This part searches for a value of the pressure that brings the volume per atom of SiGe (P1) to 18.6 Å³. Results within 0.1 Å³ count as a match. The method is PBE, and the program is GPAW. The set of possible settings is 0, 2.5, 5 and 10 GPa, and no others can be run.

The search begins at 0 GPa. Here the result is 19.9 Å³.

So far the result is too high. Since pressure lowers the volume per atom, the next setting should be 5 GPa. The run with 5 GPa gives 18.6 Å³.

This value is close enough to 18.6 Å³. No further runs are needed.